# Search among crystals of space group P4/mmm that contain platinum for a target volume per atom

This search goes through 9 crystals of space group P4/mmm that contain platinum to find a volume per atom of 14.93 Å³ within 0.20 Å³. The calculations use r2SCAN in VASP, one candidate at a time.

The mean atomic mass of each candidate is already known and is listed below.

```
candidate	mean atomic mass (u)
Fe6NiPt	73.61
AuPt	196.03
Mn2Ni5Pt	74.80
Mn2Pd5Pt	104.63
MnPt	125.01
CuPt	129.31
Al6CoPtRh4	68.96
AgPt	151.48
HgPtTeSe	150.56
```

Earlier results are available for crystals of space group P4/mmm that contain platinum. They show that the volume per atom mostly rises with the mean atomic mass, so a higher mean atomic mass points to a larger volume per atom. This guides the selection.

The first calculation, for Fe6NiPt, gives 12.29 Å³. This result is too low, so the next candidate should have a higher mean atomic mass. It is Mn2Pd5Pt, with a mean atomic mass of 104.63 u, and gives 14.91 Å³. This crystal meets the target within the tolerance. The search is complete.